I wanted one of 10 crystals that contain platinum with a linear thermal expansion coefficient at 300 K of 16.9 ×10⁻⁶/K, within 0.3 ×10⁻⁶/K. The candidates were calculated one by one with PBEsol in VASP.

For each candidate, the bulk modulus is already available from earlier calculations:

| candidate | structure | bulk modulus (GPa) |
|---|---|---|
| AuPt | P4/mmm | 227.65 |
| YPtBi | half-Heusler | 98.93 |
| LiGa2Pt | Heusler | 118.88 |
| PtRhSi | half-Heusler | 236.01 |
| VPt2 | Immm | 280.17 |
| PtGe | Pnma | 168.34 |
| PtRh3 | Cu3Au type | 296.16 |
| MgPtSb | half-Heusler | 102.84 |
| Li2PtSb | F-43m | 89.98 |
| Pd2PtTe6 | R-3 | 69.24 |

Looking at earlier results for crystals that contain platinum, those with a higher bulk modulus tend to have a smaller linear thermal expansion coefficient at 300 K. I used that to pick candidates. PtRhSi comes first, at 6.9 ×10⁻⁶/K. Too low. Moving to a lower bulk modulus, the next candidate is Li2PtSb (89.98 GPa), which gives 16.9 ×10⁻⁶/K. This one meets the target of 16.9 ×10⁻⁶/K, so the search ends here after two runs.